## Finding a crystal with a set minimum direct gap among sheets that contain tellurium

Of 8 sheets that contain tellurium, we looked for one with a minimum direct gap of 1.6 eV to within 0.1 eV, calculating the minimum direct gap with r2SCAN+D4 in VASP for one candidate at a time. The mean nearest-neighbour distance of each candidate was known from earlier calculations:

\begin{tabular}{lrr}
\hline
candidate & form & mean nearest-neighbour distance (Å) \\
\hline
InTe & turned 180°, Te over Te & 2.817 \\
BiTeI & 4 layers & 3.119 \\
GaInTe2 & single layer & 2.685 \\
Sb2TeSe2 & single layer & 2.872 \\
Bi2Sb2Te3Se3 & 2 layers & 2.896 \\
BiSbTe3 & 3 layers & 3.060 \\
Sb2TeSeS & 2 layers & 2.856 \\
Sb2Te3 & single layer & 3.029 \\
\hline
\end{tabular}

For sheets that contain tellurium, a larger mean nearest-neighbour distance had mostly come with a smaller minimum direct gap in earlier results, so the search followed that trend. The first candidate was Sb2TeSe2, with a minimum direct gap of 1.2 eV. Since the result was too low, we chose InTe, with a smaller mean nearest-neighbour distance of 2.817 Å. It gave 1.6 eV. With this result the crystal was identified, and the search was complete.